Films that contain aluminium with a chosen ionisation energy

Using the unnamed code with PBE, the ionisation energy is calculated for one of 10 films that contain aluminium after another, until one comes within 0.1 eV of 4.9 eV. The table below lists the band gap of each candidate, taken from earlier calculations.

| candidate | crystal structure | film | band gap (eV) |
|---|---|---|---|
| ScAlIn2N4(010) | Cm | 6.9 Å | 1.24 |
| AlInP2(11-20) | R3m | 4.0 Å | 2.09 |
| Al3InSb2P2(010) | Cm | 8.4 Å | 1.12 |
| Al2InAs3(010) | Imm2 | 6.2 Å | 0.24 |
| YScAlInN4(010) | Cm | 8.8 Å | 1.32 |
| Al2InN3(11-20) | P3m1 | 9.8 Å | 1.13 |
| ScAl3Ga2N6(010) | C2/m | 13.4 Å | 0.44 |
| Al5InN6(10-10) | P31m | 9.6 Å | 2.36 |
| Al5P3N2(11-20) | R3m | 7.2 Å | 1.59 |
| Al3AsN2(100) | Imm2 | 4.9 Å | 1.00 |

As a guide, earlier results show that films that contain aluminium with a larger band gap mostly have a higher ionisation energy.

First up is Al2InN3(11-20), with a result of 5.2 eV.

To bring the value down, a crystal with a smaller band gap is needed. Al3AsN2(100), with a band gap of 1.00 eV, gives 5.1 eV.

That is above the target. Next comes ScAl3Ga2N6(010), with a smaller band gap of 0.44 eV, and it gives 4.9 eV.

So this is the crystal in question, and the search stops after three runs.